The biaxial strain in the (11-20) plane is sought at which the density of MoS2 (P6_3/mmc) reaches 4.90 g/cm³, within 0.01 g/cm³. This is answered by calculations with PET-OMat-S+D3(BJ) in UPET. No settings other than -1, 0, +1 and +2 % can be used for the runs.

At 0 %, a first value of 5.07 g/cm³ is obtained. +2 % is chosen next. The reason is that the current value is too high and stretching a crystal usually lowers its density. The run at +2 % gives 4.90 g/cm³. At +2 %, 4.90 g/cm³ is obtained. This meets the target of 4.90 g/cm³. In all, two runs were made.